For Cr3Ge (Cu3Au type), the biaxial strain in the (111) plane giving a density of 7.99 g/cm³, with a tolerance of 0.01 g/cm³, was searched for. The calculations were carried out at the PBEsol level using GPAW 26.7.0. Calculations can be performed only at the following settings: -2.25, -1.5, -0.75 and 0 %.

A first calculation was made at -1.5 %, yielding 8.09 g/cm³. A value that is too high has been obtained up to this point. Since stretching a crystal usually lowers its density, the setting -0.75 % is selected next, and the result is 8.04 g/cm³. According to a straight line through the last two runs, the target lies at about 0.00 %. The closest setting available, 0 %, gave 7.99 g/cm³. The target of 7.99 g/cm³ is thus met within the tolerance, and the search is ended after three runs.